We seek the share of Ge replaced by Sn that brings the lattice parameter b of SiGe (Pmma) to 4.0493 Å. The tolerance is 0.0200 Å. Calculations use PET-OMat-S in UPET. Calculations are available only at 0, 25, 50, 75 and 100 %.

The first run, at 100 %, gives 4.3005 Å. The search began at an end of the available settings. That result exceeds the target. The next candidate is 50 %, on the only side left. It yields 4.1270 Å. Drawing a straight line through the last two results points to about 28 %. At the nearest setting, 25 %, the result is 4.0457 Å. The target is reached within the tolerance. In total, three runs were made.